Search among crystals of three elements for a given band gap

Target for this search: a band gap of 3.44 eV, within 0.10 eV, among 9 crystals of three elements. The candidates are calculated one by one with PBEsol+D3(BJ) in SIESTA. The crystal structures were relaxed beforehand with PBEsol. The following table gives the known mean atomic mass of each candidate.

```
candidate	structure	mean atomic mass (u)
GaInSb2	P3m1	107
MgAl2C2	P-3m1	20
KCuS2	Cmcm	42
Ga2BP3	Imm2	41
Na2HF	P4/mmm	16
SrLi4N2	I4_1/amd	20
SrCO3	Pnma	30
Ga2InP3	P3m1	58
ZnGeN2	R3m	42
```

Earlier results for crystals of three elements show that those with a higher mean atomic mass mostly have a smaller band gap. This trend guides the choice of candidates here.

The search began with GaInSb2. Its band gap came out as 0.00 eV. The result falls short of the target. The next candidate is therefore KCuS2, whose mean atomic mass is lower at 42 u. Its result was 0.66 eV. As the value is too low, the search moved to a lower mean atomic mass, choosing Na2HF (16 u). The calculation gave 3.45 eV. This identifies the crystal in question, and no further candidates were examined.